Finding the pressure that gives CuScO2 (R-3m) the mean nearest-neighbour distance we want

You wanted to know at which pressure CuScO2 (R-3m) has a mean nearest-neighbour distance of 1.8552 Å, to within 0.0010 Å. I ran PET-OMAD-S+D3(BJ) in UPET at several settings to find out. The setup allows runs at 0, 2.5, 5 and 7.5 GPa, but not at any other setting.

At 0 GPa, the first result was 1.8768 Å. With the current value too high, and given that pressure usually brings the atoms closer together, the sensible next step was 2.5 GPa. It produced 1.8691 Å. Going by a straight line through the last two points, about 7.0 GPa should hit the target. The nearest setting, 7.5 GPa, gave 1.8551 Å. With that, the target of 1.8552 Å is met within the tolerance, and the search is done.